The aim is to find, among 14 crystals of space group P3m1, one whose net spin moment per atom equals 1.0 μB within 0.1 μB. Candidates are calculated one at a time with r2SCAN, using VASP 6.6.1. Prior to these calculations, the structures were relaxed with PBE. The density of states near the Fermi level of each candidate is known from earlier calculations and is listed below.

```json
[
  {"candidate": "ZrTiCrN3", "DOS within 0.2 eV of the Fermi level (states/eV per atom)": 0.3},
  {"candidate": "CoCu5Ag2", "DOS within 0.2 eV of the Fermi level (states/eV per atom)": 0.4},
  {"candidate": "Fe2Co7Pd", "DOS within 0.2 eV of the Fermi level (states/eV per atom)": 0.8},
  {"candidate": "Co2NCl", "DOS within 0.2 eV of the Fermi level (states/eV per atom)": 0.7},
  {"candidate": "Fe2Co7Ni", "DOS within 0.2 eV of the Fermi level (states/eV per atom)": 0.7},
  {"candidate": "MgCuO2", "DOS within 0.2 eV of the Fermi level (states/eV per atom)": 0.4},
  {"candidate": "Ti2Mo2CN3", "DOS within 0.2 eV of the Fermi level (states/eV per atom)": 0.4},
  {"candidate": "TiCrMoN3", "DOS within 0.2 eV of the Fermi level (states/eV per atom)": 0.4},
  {"candidate": "FeNi2Pt", "DOS within 0.2 eV of the Fermi level (states/eV per atom)": 0.9},
  {"candidate": "Fe2Co7Pt", "DOS within 0.2 eV of the Fermi level (states/eV per atom)": 0.8},
  {"candidate": "FeNiPt", "DOS within 0.2 eV of the Fermi level (states/eV per atom)": 0.8},
  {"candidate": "InCoAu2Sb", "DOS within 0.2 eV of the Fermi level (states/eV per atom)": 0.6},
  {"candidate": "Co2AgIr", "DOS within 0.2 eV of the Fermi level (states/eV per atom)": 0.7},
  {"candidate": "MnFe2Co7", "DOS within 0.2 eV of the Fermi level (states/eV per atom)": 0.8}
]
```

Among crystals of space group P3m1, a higher density of states near the Fermi level mostly goes with a larger net spin moment per atom, according to earlier results. The search uses this trend. We start with TiCrMoN3, which gives 0.4 μB. This is below the target, so a crystal with a higher density of states near the Fermi level is next: Co2NCl, with 0.7 states/eV per atom. It gives 1.0 μB. Co2NCl meets the target with 1.0 μB, after two runs.